Here we ask which of 9 crystals that contain aluminium comes within 0.20 eV of a minimum direct gap of 6.28 eV. Calculations with r2SCAN+rVV10 in VASP 6.6.1 are run for one candidate after another. The crystal structures had been relaxed beforehand with r2SCAN. For every candidate, the mean atomic mass is known in advance and listed below.

| candidate | mean atomic mass (u) |
|---|---|
| AlAgMo2O8 (P2/c) | 38 |
| AlPO4 (P6_422) | 20 |
| ZnAlGaS4 (I-4) | 41 |
| InAlN2 (P-6m2) | 42 |
| AlInO3 (P6_3/mmc) | 38 |
| Al3In5N8 (P3m1) | 48 |
| Al2O3 (Cmcm) | 20 |
| Al2In3Sb5 (Imm2) | 101 |
| BaZrAl2O6 (P2_1/c) | 38 |

When choosing among crystals that contain aluminium, it helps that a higher mean atomic mass has mostly gone with a smaller minimum direct gap in earlier results for such crystals. We let this guide the search.

The search opens with Al2In3Sb5, whose calculated minimum direct gap is 0.68 eV. That is too low, so next we take a crystal with a lower mean atomic mass: AlAgMo2O8, whose mean atomic mass is 38 u. It gives 2.06 eV. We are too low, which points to a crystal with a lower mean atomic mass. With 20 u, AlPO4 fits, and it gives 6.14 eV. This is the crystal that meets the target, found after three runs.